For Si3Ge3N8 (Pm), we look for the biaxial strain in the (001) plane at which the strain normal to the plane comes to 1.16 %, allowing 0.10 % either way. We use PBEsol in VASP for each calculation. The available settings are -1.5, -0.75, +0.75 and +1.5 %, and runs can only be done at these values.

Our first run is at -0.75 %. It gives 0.59 %.

Our result is too low, so we need to move the setting. We know that a crystal that is stretched in a plane usually gets thinner across it. That points us to -1.5 %, which gives 1.17 %.

So the answer is -1.5 %, where the value is 1.17 %. That took two runs in all.

Interpolating between the runs, the value would be exactly 1.16 % at about -1.487 %.